The target is a density of states near the Fermi level of 0.62 states/eV per atom for In4Ni7Au (P-6m2), within 0.01 states/eV per atom. The corresponding pressure is located by a sequence of PW91 calculations in VASP. The calculations were performed on structures relaxed beforehand with PBEsol. The available runs are restricted to 0, 4, 8, 12 and 16 GPa, and no intermediate settings can be computed.

The initial run is made at 0 GPa and yields 0.67 states/eV per atom. The search began at an extreme of the available settings. The value obtained there was too high, which leaves only settings on one side. Of these, 8 GPa is taken next and gives 0.62 states/eV per atom. The result is within the tolerance, so the search is complete after two runs.